Out of 11 crystals of space group Imm2, we want the one with an effective electron mass of 0.86 mₑ, give or take 0.03 mₑ. Each candidate gets its own PBE run in VASP 6.6.1. Structures first, then these numbers. The structures were relaxed with PBEsol. Earlier calculations gave the minimum direct gap for every candidate. The table lists them.

| candidate | minimum direct gap (eV) |
|---|---|
| AlIn2SbP2 | 0.36 |
| Ga2B3P5 | 0.71 |
| ZnCdHgTe3 | 0.32 |
| YSc2In2N5 | 1.30 |
| LaYAl2O6 | 4.23 |
| Al2Ga3Sb3P2 | 0.39 |
| Si4GeSn | 0.31 |
| Si2GeSnO8 | 2.59 |
| Si2Ge3SnN8 | 2.21 |
| CsRbO2 | 1.94 |
| LaAl2BiO6 | 3.38 |

Here is a useful trend. Among crystals of space group Imm2, when the minimum direct gap is larger, the effective electron mass is mostly larger too. Earlier results show this. We follow it.

Start with Si2GeSnO8. It comes out at 0.31 mₑ.

Below target. Next is LaYAl2O6, whose minimum direct gap is larger, at 4.23 eV. We get 0.83 mₑ.

That matches 0.86 mₑ. This is the one. It took two runs.